# Pressure needed for a chosen minimum direct gap in ZrCl4 (P2/c)

I want the pressure at which the minimum direct gap of ZrCl4 (P2/c) reaches 5.040 eV, within 0.050 eV. I calculate it with HSE06@PBE in GPAW. Before computing the values, I relaxed the structures with r2SCAN+D3(BJ). I can only run the calculation at 0, 2, 4 and 8 GPa.

The first run, at 8 GPa, gives 4.487 eV. Since the first run sat at an extreme setting and gave too low a value, only one direction is left to search. The next run used 4 GPa. It gave 4.764 eV. Drawing a straight line through the last two results, I expect the target at about 0.0 GPa. At 0 GPa, the nearest setting, the result is 5.195 eV. A linear estimate gives about 1.4 GPa. I take 2 GPa, the nearest setting, and get 4.928 eV. There is no setting to report. The target sits between the results for the adjacent settings 0 GPa and 2 GPa, and neither is close enough. Of the two, 2 GPa is closer (4.928 eV). On a straight line between them, 5.040 eV corresponds to about 1.2 GPa.